Calculations with HSE03 in VASP 6.6.1 were made for one candidate after another, to find among 10 crystals that contain sodium one with a minimum direct gap of 1.43 eV within 0.20 eV. The crystal structures had been relaxed beforehand with PBEsol. For all candidates, the mean atomic mass had been known in advance:

| candidate | mean atomic mass (u) |
|---|---|
| Na2Sr2CS (P-6) | 44.22 |
| KNa2Sb (Heusler) | 51.71 |
| Na2SO4 (Fddd) | 20.29 |
| NaScO2 (R-3m) | 24.99 |
| NaHO (R3m) | 13.33 |
| KNa4AgSb2 (R-3m) | 60.31 |
| K2NaAlF6 (Fm-3m) | 24.22 |
| Na3Sb (P6_3/mmc) | 47.68 |
| Na2TeBr3Cl3 (R3m) | 57.74 |
| NaCoO2 (R-3m) | 28.48 |

For crystals that contain sodium, earlier results showed that the minimum direct gap was mostly smaller where the mean atomic mass was higher. The search made use of this.

The search started with Na2TeBr3Cl3, for which the result was 2.98 eV.

A result that high called for a higher mean atomic mass. The next candidate, KNa4AgSb2, with a mean atomic mass of 60.31 u, gave 1.43 eV.

This crystal was the one sought, and no further candidates were examined.